Searching crystals that contain oxygen for a target mean nearest-neighbour distance

This search covers 13 crystals that contain oxygen. The goal is a mean nearest-neighbour distance of 1.9360 Å, within 0.0100 Å. Each candidate is calculated in turn with PBE in VASP. For every candidate, the mean atomic mass is already available. The list follows.

| candidate | structure | mean atomic mass (u) |
|---|---|---|
| MnAl2O4 | spinel | 24.7 |
| LuBi2ClO4 | P4/mmm | 86.5 |
| SrZrAl2O6 | P-3m1 | 32.9 |
| SiO2 | C2 | 20.0 |
| Li3NbTe4O12 | P1 | 40.8 |
| Na2LiRh3O6 | C2/m | 38.1 |
| GaPb2BiO6 | Fm-3m | 78.9 |
| AlIn5WO12 | P1 | 51.4 |
| SrTiO3 | Amm2 | 36.7 |
| MgAg2SiO4 | P-3m1 | 41.5 |
| LiAg3Ir2O6 | C2/m | 67.6 |
| Sr3Zr2PbO9 | P4/mmm | 53.1 |
| Zr2TiSiO8 | C2/m | 32.2 |

For crystals that contain oxygen, earlier data link mean atomic mass and mean nearest-neighbour distance. A higher mean atomic mass mostly comes with a larger mean nearest-neighbour distance. The search follows this link. The search starts with MgAg2SiO4. The result is 1.9742 Å. The value is too high. The next crystal, Na2LiRh3O6, has a lower mean atomic mass of 38.1 u. The result is 2.1389 Å. This goes against the rule of thumb. Na2LiRh3O6 moved the result away from the target. Factors other than the mean atomic mass play a part. To bring the value down, we pick a crystal with a lower mean atomic mass, SiO2 at 20.0 u. It gives 1.6274 Å. A straight line through the last two results puts the target at a mean atomic mass of about 30.9 u. Of the crystals left, Zr2TiSiO8 comes nearest, with 32.2 u. It gives 1.9018 Å. From a straight line through the last two results, the mean atomic mass should be about 33.7 u. SrZrAl2O6, with 32.9 u, is the nearest one left. It gives 1.9380 Å. This crystal meets the target. No further candidates were checked.